We have 12 crystals that contain selenium and want the one whose band gap is 1.1 eV, within 0.1 eV. Each candidate gets its own r2SCAN+D3(BJ) calculation in GPAW, one after another. The starting point is a set of structures relaxed with PBE+D3(BJ), a different method from the one behind these results.

To guide the choice, this is the mean atomic mass of every candidate, already known:

<table>
<tr><th>candidate</th><th>mean atomic mass (u)</th></tr>
<tr><td>GeSnSe2S2 (P2/m)</td><td>68.9</td></tr>
<tr><td>SiSeS (Pbcm)</td><td>46.4</td></tr>
<tr><td>Mg3H4Se5 (P-3m1)</td><td>39.3</td></tr>
<tr><td>Bi2Te2Se (R-3m)</td><td>150.4</td></tr>
<tr><td>Ga8Te3Se3S2 (Pm)</td><td>77.6</td></tr>
<tr><td>ZnSe2 (Pa-3)</td><td>74.4</td></tr>
<tr><td>Al2In4Se3S3 (Cm)</td><td>70.5</td></tr>
<tr><td>GaInSe2 (Cm)</td><td>85.6</td></tr>
<tr><td>As2Te2Se (C2/m)</td><td>96.8</td></tr>
<tr><td>Sb2Se3 (R-3m)</td><td>96.1</td></tr>
<tr><td>GaInTeSe (P-6m2)</td><td>97.8</td></tr>
<tr><td>In4SeS3 (P3m1)</td><td>79.3</td></tr>
</table>

We lean on earlier results for crystals that contain selenium here, which show that those with a higher mean atomic mass mostly have a smaller band gap.

The first calculation is for Mg3H4Se5, and the result is 3.1 eV. The result is too high, so a crystal with a higher mean atomic mass comes next: As2Te2Se, with a mean atomic mass of 96.8 u. It gives 0.0 eV. Drawing a straight line through the last two points, the target should sit near a mean atomic mass of 76.4 u. The closest remaining candidate is Ga8Te3Se3S2, at 77.6 u, which gives 0.9 eV. The linear estimate from the last two results is a mean atomic mass of about 73.3 u. Of those left, ZnSe2 is nearest, with 74.4 u, and it comes out at 1.1 eV. So the search stops here, since this crystal is the one we were after, found after four runs.